The question is which of 14 crystals that contain cadmium has a width of the top valence band of 2.14 eV, within 0.07 eV. The width of the top valence band is calculated for one candidate at a time with PBEsol in the unnamed code. For each candidate, the shortest interatomic distance is known from previous calculations and is shown below.

```
candidate              shortest distance (Å)
BaCd2P2 (P-3m1)                        2.638
CdS (zinc blende)                      2.522
CdS (wurtzite)                         2.521
CdF2 (fluorite)                        2.331
CdSiP2 (chalcopyrite)                  2.255
CdGa2Se4 (I-4)                         2.422
CdIn2Se4 (P-42m)                       2.607
CdSe (zinc blende)                     2.633
CaCd2P2 (P-3m1)                        2.596
CdIn2Te4 (I-4)                         2.803
CdGa2Te4 (I-4)                         2.631
Cd2SnO4 (Pbam)                         2.061
CdTe (wurtzite)                        2.809
Al2CdS4 (I-4)                          2.261
```

In earlier results for crystals that contain cadmium, those with a larger shortest interatomic distance have mostly had a larger width of the top valence band as well, and this guides the choice here.

The search begins with CdSe, for which the width of the top valence band is 2.25 eV. As the result lies above the target, the search continues with CaCd2P2, where the shortest interatomic distance is smaller at 2.596 Å, and obtains 2.13 eV. This crystal fits the requirement, so no further candidates need to be checked.